# Search over the strain along [110] under uniaxial stress for a target mean nearest-neighbour distance of CaY (CsCl type)

Using vdW-DF-cx in VASP, we searched for the strain along [110] under uniaxial stress at which the mean nearest-neighbour distance of CaY (CsCl type) came to 3.5401 Å, within 0.0020 Å. The only settings at which runs could be carried out were -3, -2, -1 and 0 %.

The search began at -3 %, with a result of 3.5098 Å. At this point the value was too low. From physics, stretching a crystal usually moves its atoms apart. Following this, -2 % was run next and gave 3.5182 Å.

A linear estimate based on the last two runs gave about +0.6 %. The run at the nearest available setting, 0 %, gave 3.5398 Å. The result was within the tolerance, and the search ended here after three runs.